### The minimum optical phonon frequency across crystals of space group P3m1: looking for a given value

Among 12 crystals of space group P3m1, one with a minimum optical phonon frequency of 102.60 cm⁻¹ is wanted. Results within 5.00 cm⁻¹ count as a match. The minimum optical phonon frequency comes from PBEsol calculations in VASP 6.6.1, done for one candidate after another. The next table shows one value per candidate. It is the bulk modulus, taken from earlier calculations.

| candidate | bulk modulus (GPa) |
|---|---|
| BeCd2SeS2 | 62 |
| ZnSiAsP | 74 |
| Cd3HgTe2Se2 | 46 |
| ZrWC | 231 |
| GaBPN | 167 |
| Cd2Hg2Te3Se | 42 |
| Mg2Zn2TeS3 | 58 |
| HfNbV2N4 | 319 |
| Al2GaAsN2 | 123 |
| LaCeO3 | 126 |
| AlIn3Bi4 | 37 |
| BaTiS3 | 67 |

The choice of candidate follows earlier results. For crystals of space group P3m1, the bulk modulus and the minimum optical phonon frequency mostly rise together. First, Cd2Hg2Te3Se is calculated. The result is 19.18 cm⁻¹. This is too low. The next choice is GaBPN, which has a higher bulk modulus of 167 GPa. Its result is 156.42 cm⁻¹. I drew a straight line through the last two results. It meets the target at a bulk modulus of roughly 118 GPa. Al2GaAsN2 is nearest to this, with 123 GPa, and gives 68.94 cm⁻¹. Following a linear estimate, the target should lie at a bulk modulus of about 140 GPa. No remaining crystal is closer to this than LaCeO3, at 126 GPa. Its result is 103.60 cm⁻¹. The result lies within the tolerance. This crystal is the answer, found after four runs.